For TiWO4 (Pmn2_1), we search for the biaxial strain in the (001) plane that brings the mean nearest-neighbour distance to 1.942 Å, accepting any result within 0.001 Å. All runs use PET-OMAD-S in UPET. Runs are available at -2, -1, 0, +1 and +2 % and at no other settings.

The first run, at +2 %, gives 1.954 Å.

The value obtained so far is too high. Since stretching a crystal usually moves its atoms apart, the next run uses 0 %, which gives 1.947 Å.

From the last two results, a linear estimate places the target at roughly -1.4 %. The run at -1 %, the nearest available setting, yields 1.944 Å.

The linear estimate from the last two runs is about -1.7 %. The nearest setting we can use is -2 %, and it gives 1.942 Å.

This is within the tolerance, so the search is complete.